Here we search for the strain along [010] under uniaxial stress that gives MgCd2SnO4 (Amm2) a band gap of 0.94 eV, within 0.01 eV. Each run is a calculation with r2SCAN+D3(BJ) in GPAW. We can only run the calculations at the following settings: -2, -1, 0, +1 and +2 %. Values in between are not available.

For a start, we try +1 %, which gives 0.90 eV. Since the value is too low and we do not yet know which way to go, we add a run at 0 %, which gives 0.86 eV. With a straight line through the two latest results, we expect the target near +2.0 %. The nearest setting we have is +2 %, and there we get 0.94 eV. We have hit the target of 0.94 eV closely enough, so no more runs are needed. In total the search took three runs.